# Which thickness of a film with (0001) faces gives the wanted mean nearest-neighbour distance for Li2AuP (P6_3/mmc)

The mean nearest-neighbour distance of Li2AuP (P6_3/mmc) should come to 2.5057 Å, within 0.0010 Å. I search over the thickness of a film with (0001) faces, with r2SCAN+SOC in the unnamed plane-wave code. Only 3.9, 7.8, 11.7 and 15.6 Å can be computed, so I stay with those.

First run, at 3.9 Å: 2.4664 Å. Since the first run sat at an extreme setting and gave too low a value, only one direction is left to search. The next run used 7.8 Å. It gave 2.4960 Å. Still short of the target. I move further, to 11.7 Å: 2.5063 Å. This result is within the tolerance, so no further runs are needed.